Adjusting the pressure to set the lattice parameter a of HfAl (Cmcm)

For HfAl (Cmcm), we searched for the pressure yielding a lattice parameter a of 3.233 Å within 0.008 Å, with each run calculated at the PET-OMAD-S level in UPET. Runs can be carried out only at 0, 5, 10, 15 and 20 GPa, with no intermediate settings.

Starting at 15 GPa, we obtain 3.094 Å. With the current value too low, the choice of the next setting follows from the fact that pressure usually shortens the lattice parameters. Accordingly, 5 GPa is calculated next and yields 3.180 Å. According to a linear estimate from the last two runs, the target is reached at about −1.2 GPa. At 0 GPa, the closest available setting, we find 3.228 Å. This agrees with the target of 3.233 Å within the tolerance, and the search therefore ends here.

The table below lists all of the runs described above, in the order in which they were carried out.

| pressure (GPa) | a (Å) |
|---|---|
| 15 | 3.094 |
| 5 | 3.180 |
| 0 | 3.228 |